Target for this search: an elastic constant C44 of 50 GPa, within 1 GPa, among 8 crystals with the spinel structure. The candidates are calculated one by one with PBE in GPAW.

The mean nearest-neighbour distance of each candidate is known from earlier calculations and is listed below.

| candidate | mean nearest-neighbour distance (Å) |
|---|---|
| ZnAl2Se4 | 2.51 |
| CaY2Se4 | 2.84 |
| Y2MgSe4 | 2.69 |
| Mg2PbO4 | 2.10 |
| HgAl2Se4 | 2.61 |
| Y2ZnSe4 | 2.62 |
| CaRh2O4 | 2.11 |
| In2CdSe4 | 2.71 |

For crystals with the spinel structure, previous results indicate that the elastic constant C44 is mostly lower when the mean nearest-neighbour distance is larger. This is used to order the candidates. Starting with HgAl2Se4, the result was 41 GPa. Too low. Following the rule of thumb, CaRh2O4 was chosen next for its smaller mean nearest-neighbour distance of 2.11 Å, and it gave 58 GPa. As the value is too high, the search moved to a larger mean nearest-neighbour distance, choosing ZnAl2Se4 (2.51 Å). The calculation gave 50 GPa. This identifies the crystal in question, and no further candidates were examined.